From 13 crystals with the rock-salt structure, a crystal with a bulk modulus of 60 GPa, within 9 GPa, was sought. Each candidate was calculated individually with PBE in the unnamed plane-wave code. Values of the volume per atom from earlier calculations are given for all candidates in the table that follows.

| candidate | volume per atom (Å³) |
|---|---|
| YP | 22.79 |
| RbCl | 37.58 |
| InSb | 29.05 |
| NaCl | 23.10 |
| MgS | 17.88 |
| YSb | 29.84 |
| LiCl | 17.08 |
| VN | 8.72 |
| HfC | 12.58 |
| ScN | 11.48 |
| KCl | 32.49 |
| SnAs | 24.43 |
| SnTe | 32.91 |

Earlier results for crystals with the rock-salt structure showed that those with a larger volume per atom mostly had a lower bulk modulus. This guided the choice of candidates.

For ScN, the first crystal calculated, the result was 199 GPa. As the last result was too high, the search moved to a larger volume per atom and took SnAs (24.43 Å³), giving 64 GPa. At 64 GPa, the value for SnAs satisfied the target.